# Screening films with (110) faces for a target electron affinity

This search looks for a crystal with an electron affinity of 4.453 eV, within 0.100 eV, among 12 films with (110) faces. Each candidate in turn gets a PBEsol calculation in SIESTA. The crystal structures come from a prior relaxation with r2SCAN. Earlier calculations provide the following values of the band gap for the candidates.

```json
[
  {"candidate": "Si(110)", "crystal structure": "Ia-3", "film": "9.3 Å, H-capped", "band gap (eV)": 0.58},
  {"candidate": "SnC(110)", "crystal structure": "zinc blende", "film": "3.6 Å, H-capped", "band gap (eV)": 3.12},
  {"candidate": "AlAs(110)", "crystal structure": "zinc blende", "film": "10.0 Å", "band gap (eV)": 0.80},
  {"candidate": "Cs2PtH3F3(110)", "crystal structure": "Fmm2", "film": "6.2 Å", "band gap (eV)": 2.61},
  {"candidate": "K2NaAlF6(110)", "crystal structure": "Fm-3m", "film": "5.7 Å", "band gap (eV)": 5.73},
  {"candidate": "AlGa2As3(110)", "crystal structure": "Cmc2_1", "film": "11.8 Å", "band gap (eV)": 1.36},
  {"candidate": "LaSO(110)", "crystal structure": "Cmce", "film": "10.7 Å", "band gap (eV)": 1.85},
  {"candidate": "MgZn4O5(110)", "crystal structure": "I4/mmm", "film": "8.5 Å", "band gap (eV)": 1.34},
  {"candidate": "Cd3TeSe2(110)", "crystal structure": "Cmc2_1", "film": "13.0 Å", "band gap (eV)": 1.31},
  {"candidate": "HgCdTe2(110)", "crystal structure": "Pmc2_1", "film": "4.0 Å", "band gap (eV)": 1.57},
  {"candidate": "Ba2FeBiO6(110)", "crystal structure": "Fm-3m", "film": "8.7 Å", "band gap (eV)": 0.31},
  {"candidate": "WSnO4(110)", "crystal structure": "I4_1md", "film": "9.5 Å", "band gap (eV)": 1.88}
]
```

Earlier results for films with (110) faces show that those with a larger band gap mostly have a smaller electron affinity. This guides the choice of the next candidate.

The first candidate is Cd3TeSe2(110), with an electron affinity of 4.323 eV. Since the value is too low, the next choice is AlAs(110), with a smaller band gap of 0.80 eV. The calculation returns 4.479 eV. With this result, the crystal matches the target, and the search finishes.